The question was which biaxial strain in the (0001) plane brings the density of LaAgO2 (P-6m2) to 6.41 g/cm³, give or take 0.02 g/cm³. I answered it with PBE runs in VASP 6.6.1. The calculations can only be done at -4.5, -3, -1.5 and 0 %, so those are the values to pick from.

I started at 0 %. That gave 6.29 g/cm³.

So far the value is too low. Since stretching a crystal usually lowers its density, the next setting should be -1.5 %. It gives 6.41 g/cm³. This lies within the tolerance of the target. The search took two runs.